I want the biaxial strain in its plane that brings the band gap of ZrHf3Se8 (single layer) to 1.22 eV, within 0.01 eV, and I find it through r2SCAN calculations in GPAW 26.7.0. Runs are possible at 0, +0.75, +1.5 and +2.25 %, and at no settings outside this list.

The first run, at 0 %, gives 0.96 eV. Because the first run, at the end of the range, gave a value that was too low, I could only move in one direction. I chose +1.5 % and obtained 1.14 eV.

The straight line through the last two results crosses the target at about +2.17 %. At the nearest setting, +2.25 %, I get 1.22 eV. That is within the tolerance, so the search stops here.